The aim was to find which of 16 crystals of space group Fmmm has a density of 7.060 g/cm³, within 0.400 g/cm³. Candidates were calculated one after another using PBE in VASP.

Each candidate is listed below with its known mean atomic mass.

```
candidate,mean atomic mass (u)
ZrTi2Zn2Sn2,79.3
SrSbBr,96.4
VW4,157.3
AgMo4,98.3
CaCo2CO,37.2
TaSbN2O,69.3
TiSiO4,23.3
CsAlTeSe,91.6
CaSbI,96.2
W3Mo4,133.6
CsSnPbI5,136.7
TaAlN2O,50.4
Cs3Na3Br2O2,66.0
Cs3Rb3Br2O2,84.7
Ti4Si3Ge,43.5
CsSnPbBr5,107.3
```

Earlier results for crystals of space group Fmmm show that those with a higher mean atomic mass mostly have a higher density. This trend guides the choice of candidates.

The first calculation, for CaCo2CO, gave 4.278 g/cm³. The value was too low. The next candidate, TaSbN2O, has a higher mean atomic mass of 69.3 u, and it gave 8.672 g/cm³. Drawing a straight line through the last two results gives a mean atomic mass of about 57.5 u for the target. We chose TaAlN2O, at 50.4 u, and obtained 6.837 g/cm³. It is therefore the crystal that was looked for. The search required three runs.